## A target mean nearest-neighbour distance among crystals that contain zinc

Task: among 13 crystals that contain zinc, find one whose mean nearest-neighbour distance is 2.371 Å, within 0.030 Å. Candidates are computed one after another. We use PET-MAD-S 1.6+D3(BJ) in UPET.

We already know the mean atomic mass of every candidate. The table lists these values.

| candidate | structure | mean atomic mass (u) |
|---|---|---|
| ZnSiN2 | R3m | 30 |
| ZnBe3Cd2Te3Se3 | P31m | 78 |
| ZnHgTeSe | R3m | 118 |
| ZnTe | P6_3mc | 96 |
| ZnSnAsP | Cc | 72 |
| Zn2Cd2SeS3 | Pmm2 | 66 |
| MgZn2CdTeS3 | Pmm2 | 61 |
| MgZn6Se7 | R3m | 69 |
| ZnHgBiI | P3m1 | 150 |
| Zn2CdO3 | I-4m2 | 49 |
| ZnIn4CdSe8 | C2 | 91 |
| Zn2PI | R3m | 72 |
| ZnHg3Te4 | P-43m | 147 |

The choice rests on earlier results for crystals that contain zinc. There, a higher mean atomic mass mostly comes with a larger mean nearest-neighbour distance. First candidate: Zn2CdO3, with a mean nearest-neighbour distance of 2.005 Å. The value is too low. We choose ZnTe, whose mean atomic mass is higher, at 96 u. It returns 2.627 Å. The linear estimate from the last two results is a mean atomic mass of about 77 u. The closest remaining candidate is ZnBe3Cd2Te3Se3, with 78 u. Its result is 2.367 Å. 2.367 Å is close enough to 2.371 Å. So ZnBe3Cd2Te3Se3 is the answer, found after three runs.